Which of these 14 crystals that contain tin has a Young's modulus of 71 GPa, within 7 GPa? We calculate the Young's modulus one candidate at a time with MACE-MPA-0 in MACE 0.3.16.

We already have the mean nearest-neighbour distance for all candidates from earlier work, as follows.

| candidate | mean nearest-neighbour distance (Å) |
|---|---|
| Zr2GeSnO8 (Cmm2) | 2.01 |
| LiLaSn2O6 (P4/mmm) | 2.19 |
| YTaNi2Sn2 (R3m) | 2.56 |
| SiGeSn2 (P-4m2) | 2.61 |
| Ba2TiSnO6 (Fm-3m) | 2.19 |
| Mg2SiSnN4 (Ama2) | 1.89 |
| Sn4SeSO6 (R3m) | 2.22 |
| Nb3SnPb2O9 (P4/mmm) | 2.21 |
| Sn3N4 (P31c) | 2.05 |
| Ge3SnTeSe3 (P4/mmm) | 2.92 |
| HfGeSn2O8 (Immm) | 1.99 |
| AuRhSn2 (P-3m1) | 2.73 |
| Sn3PbS4 (R-3m) | 2.94 |
| Cu2PdSn (P2_1/m) | 2.64 |

In earlier results for crystals that contain tin, those with a larger mean nearest-neighbour distance have tended to show a lower Young's modulus, and we use that to choose the next candidate.

The first candidate is Cu2PdSn, and it gives 84 GPa. That is too high, so we moved to a crystal with a larger mean nearest-neighbour distance: AuRhSn2, at 2.73 Å. It gives 78 GPa. That matches the target of 71 GPa, so this crystal is our answer and the search is done.